For ZnSe (zinc blende), the pressure is varied until the phonon-limited electron mobility at 300 K lies within 4 cm²/(V s) of 879 cm²/(V s). The phonon-limited electron mobility at 300 K at each setting is calculated with PBEsol in Quantum ESPRESSO. Mobilities combine HSE06 bands (VASP) with GGA electron–phonon couplings (Quantum ESPRESSO). Runs are available only at 0, 1, 2 and 4 GPa.

The search starts at 0 GPa, where the value is 801 cm²/(V s). The first result, obtained at the outermost setting, is under the target. All remaining settings therefore lie in one direction, and the next run, with 2 GPa, gives 848 cm²/(V s). The last two results, joined by a straight line, point to about 3.3 GPa. We run the nearest available setting, 4 GPa, and obtain 878 cm²/(V s). This is within the tolerance, and the search ends.